Task: find which of 11 crystals of space group Pm has a mean nearest-neighbour distance of 1.92 Å, within 0.02 Å. Mean nearest-neighbour distance is calculated one candidate at a time with PBE in GPAW. Candidates and their mean atomic mass, known beforehand:

```
candidate     mean atomic mass (u)
Li2Sb2SeS3                    54.1
Pt2Te2SeS                    126.1
Cs2K2Ag2BiSb                 111.3
Ti4Ge3C                       52.7
ZrTiH2                        35.3
Zn3GeTeSe2S                   73.3
Si6SnC                        37.4
ZrHfTi2Mo2N6                  53.4
Pt3IrSi2Ge2                  122.4
Ga3AlAs4                      67.0
Si5Ge2Sn                      50.5
```

Earlier results for crystals of space group Pm mostly pair a higher mean atomic mass with a larger mean nearest-neighbour distance. The next candidate is chosen on that basis.

Starting with Pt3IrSi2Ge2, the calculated mean nearest-neighbour distance is 2.45 Å. To bring the value down, Zn3GeTeSe2S (mean atomic mass 73.3 u, so lower) is tried: 2.48 Å. Zn3GeTeSe2S does not follow the rule of thumb. Its result moved away from the target, so mean atomic mass alone does not decide. ZrTiH2 follows, chosen for its lower mean atomic mass of 35.3 u. Result: 1.92 Å. With this result inside the tolerance, this crystal is the answer. The search ends.